## Pt2NCl (P-4m2): setting the density through the choice of biaxial strain in the (001) plane

The aim was a density of 11.68 g/cm³ for Pt2NCl (P-4m2), to within 0.02 g/cm³, by adjusting the biaxial strain in the (001) plane. The calculations used PET-OMat-S in UPET 0.3.1. The available settings are limited to -1.6, -0.8, 0, +0.8 and +1.6 %, so the answer has to be taken from among these.

At 0 %, the calculation gives 11.57 g/cm³. Because stretching a crystal usually lowers its density, and the current value is too low, the appropriate next step is -0.8 %. The run there gives 11.67 g/cm³. This agrees with 11.68 g/cm³ within the tolerance, so no further runs are needed.